At which biaxial strain in the (001) plane does the mean nearest-neighbour distance of TiMo3Te4Se4 (Pm) reach 2.6246 Å, within 0.0009 Å? Calculations with rev-vdW-DF2 in VASP are used to find out. Runs can be done only at -1.2, 0, +1.2 and +2.4 %, and at no other settings.

First up is 0 %, giving 2.6128 Å. The current value is too low. It is known that stretching a crystal usually moves its atoms apart, so +2.4 % is the sensible next setting. It gives 2.6250 Å. That is within tolerance of the target, so the search stops here after two runs. An interpolation between the runs puts the exact value of 2.6246 Å at about +2.32 %.